Matching a target density within crystals of two elements

Question: which of 13 crystals of two elements has a density of 10.55 g/cm³, within 0.30 g/cm³? The density is calculated with SevenNet-0 in SevenNet, one candidate at a time.

Each candidate's mean atomic mass is known beforehand and listed below.

| candidate | structure | mean atomic mass (u) |
|---|---|---|
| FeRu | CsCl type | 78.5 |
| Zn2Bi | P6/mmm | 113.2 |
| FeSb | NiAs type | 88.8 |
| Si11C | Pmm2 | 26.7 |
| Na3Bi | P6_3/mmc | 69.5 |
| CrH2 | fluorite | 18.0 |
| CoW | Pmma | 121.4 |
| IrAs2 | P2_1/c | 114.0 |
| WP | I4_1md | 107.4 |
| TiAu | CsCl type | 122.4 |
| Fe3Co2 | R-3m | 57.1 |
| VPb3 | Pm-3n | 168.1 |
| In6Ni | P4/mmm | 106.8 |

Among crystals of two elements, those whose mean atomic mass is higher have mostly shown a higher density in earlier results. The search uses this as a guide.

The first candidate, FeSb, gives 8.44 g/cm³. The result is too low. Next comes Zn2Bi, whose mean atomic mass is higher (113.2 u). It gives 8.41 g/cm³. Against the rule of thumb, Zn2Bi lands further from the target. The mean atomic mass alone does not decide the result, and the search continues. Since the result falls short of the target, the next candidate is chosen with a higher mean atomic mass. This is CoW, with a mean atomic mass of 121.4 u, and its calculation yields 15.44 g/cm³. To come down, the next choice is IrAs2, whose mean atomic mass of 114.0 u is lower. It gives 10.49 g/cm³. With this result the search has found its crystal, after four runs.